Finding the pressure that gives SrZrAl2O6 (R32) a target band gap

The aim here is to find the pressure at which SrZrAl2O6 (R32) has a band gap of 5.568 eV, within 0.007 eV, using HSE06@PBE calculations in GPAW 26.7.0. The geometries used here were obtained from an earlier relaxation with PBEsol. Runs are possible at 0, 4, 8, 12 and 16 GPa and at no other setting.

The search begins with a run at 12 GPa. The result is 5.628 eV.

Since the value is too high and one run gives no sense of direction, 4 GPa is tried next. The result is 5.563 eV.

This meets the target of 5.568 eV within the tolerance, which concludes the search.

By interpolation, the setting giving exactly 5.568 eV is about 4.62 GPa.